The question is which of 8 films that contain indium has an electron affinity of 2.51 eV, within 0.07 eV. The electron affinity is calculated for one candidate at a time with HSEsol in the unnamed plane-wave code. All structures used here come from an earlier relaxation with r2SCAN. Earlier calculations give the band gap for every candidate, listed below.

```
candidate          crystal structure    film  band gap (eV)
In5Sb2AsP2(11-20)                R3m   6.5 Å           0.92
InAgSe2(110)                   I-42d   6.6 Å           2.21
In4CdSb4S(11-20)                 R3m   6.8 Å           0.91
GaIn3Te4(100)                  I-42m  12.4 Å           0.65
Y2GaInN4(11-20)                 R-3m   6.7 Å           1.58
AlGaIn4As6(010)                   Cm  18.9 Å           1.13
AlInBiAs(11-20)                  R3m  20.1 Å           0.59
Sc4AlInN6(010)                  C2/m  14.0 Å           1.61
```

To choose the next candidate, it helps that for films that contain indium a larger band gap has mostly gone with a smaller electron affinity in earlier results.

1. First up is AlInBiAs(11-20), and its electron affinity is 4.23 eV.
2. The value is above the target. A crystal with a larger band gap is needed, so I took Sc4AlInN6(010) (band gap of 1.61 eV), and it gives 2.24 eV.
3. Drawing a straight line through the last two points, the target corresponds to a band gap near 1.47 eV. The nearest remaining crystal is Y2GaInN4(11-20) (1.58 eV), which gives 2.52 eV.

So this is the one, and the search ends after three runs.